The question is at which pressure the volume per atom of ZrTi5 (P-6m2) reaches 16.973 Å³, within 0.100 Å³. We answer it with WC calculations in Quantum ESPRESSO 7.5. For this question, only the settings 0, 5, 10 and 20 GPa are open to us in the runs.

The first run, at 0 GPa, gives 17.712 Å³. Known from physics: pressure lowers the volume per atom. With the current value too high, the search moves to 10 GPa and obtains 16.399 Å³. From a linear estimate through the two most recent runs, the target should lie at about 5.6 GPa. The next run is at 5 GPa, the nearest available setting, and gives 17.000 Å³. Since this value is within the tolerance, we stop here, after three runs.